**Screening crystals of space group Immm for a target density**

Among 12 crystals of space group Immm, the one with a density of 8.25 g/cm³, within 0.30 g/cm³, was sought by calculating one candidate after another with PET-OMat-S in UPET 0.3.1. For every candidate, the table below gives the mean atomic mass, which was known beforehand.

```
candidate   mean atomic mass (u)
Li2NiO2                     20.9
Mg2MnSe3                    56.7
Ti3CN2                      30.6
NaLiCr2F8                   23.8
CdAg2                      109.4
InNi2Sb                     88.5
MnCoNi5Pt                   75.3
Cr3CN2                      32.7
VCo2                        56.3
CuAgAu2Sn2                 133.8
Zr4CrN5                     48.7
Hf4TiB5                     81.6
```

The choice of candidates was guided by a trend seen earlier for crystals of space group Immm: where the mean atomic mass is higher, the density is mostly higher as well.

Hf4TiB5 is taken first, and its density comes to 9.93 g/cm³. The value is too high, which points to a crystal with a lower mean atomic mass, and VCo2, whose mean atomic mass is 56.3 u, yields 8.23 g/cm³. That matches 8.25 g/cm³ within the tolerance, so this crystal is the one being looked for.